## Which of the crystals of three elements has the wanted volume per atom

Among 9 crystals of three elements, we look for one whose volume per atom is 15.619 Å³, allowing 0.600 Å³. Each candidate's volume per atom is calculated in turn using PBE in VASP 6.6.1.

The table below gives the mean atomic mass of each candidate, which is already known.

| candidate | structure | mean atomic mass (u) |
|---|---|---|
| CeLuSn6 | P4/mmm | 128.4 |
| PdPBr | P2_12_12_1 | 72.4 |
| YScN2 | P4/nmm | 40.5 |
| K2SnI6 | P4/mnc | 106.5 |
| Mg2TeS | P-6m2 | 52.1 |
| Mn3Co3Ni4 | P4mm | 57.6 |
| AlIn2P3 | P3m1 | 58.3 |
| Dy3Co11C4 | P6/mmm | 65.8 |
| MnPd6O8 | Fm-3m | 54.8 |

For crystals of three elements, earlier results indicate that the mean atomic mass and the volume per atom mostly rise together, with a higher mean atomic mass going with a larger volume per atom. We let this guide the search.

We start with K2SnI6 and obtain a volume per atom of 44.039 Å³.

That is too high, so the next candidate should have a lower mean atomic mass: YScN2, with 40.5 u, which gives 13.247 Å³.

A linear estimate based on the last two results gives a mean atomic mass of about 45.6 u, and Mg2TeS, with 52.1 u, is closest among the remaining candidates. Its result is 22.253 Å³.

After three runs, the search stops without finding the crystal it was meant to find. The rule behind the search and the values obtained so far place the wanted mean atomic mass between 40.5 u and 52.1 u, but no remaining candidate has a mean atomic mass in that range. Of the crystals computed, YScN2 came closest, with 13.247 Å³.